Tuning the volume per atom of Al4InP5 (R3m) by strain along [0001] under uniaxial stress

Goal: find the strain along [0001] under uniaxial stress that brings the volume per atom of Al4InP5 (R3m) to 21.56 Å³ within 0.02 Å³, using SevenNet-l3i5 calculations in SevenNet 0.13.0. I can run the calculation at -3, -2, -1 and 0 % and at no other setting.

My first setting was 0 %, which gives 21.79 Å³. Status: the value is too high. From physics, stretching a crystal usually gives it more volume. I therefore ran -2 % next, which returned 21.55 Å³. This value is acceptable, and I stopped the search. For exactly 21.56 Å³, interpolation between the runs gives roughly -1.92 %.